Which pressure gives CuBiS2 (P3m1) a volume per atom of 22.452 Å³, within 0.090 Å³? Runs with PBEsol in VASP settle it. The available settings are 0, 2, 4 and 6 GPa, and no others can be run.

The first run, at 2 GPa, gives 21.785 Å³. The value so far is too low. Since pressure lowers the volume per atom, the next setting is 0 GPa. It gives 22.512 Å³. That result is close enough to 22.452 Å³. The search stops after two runs.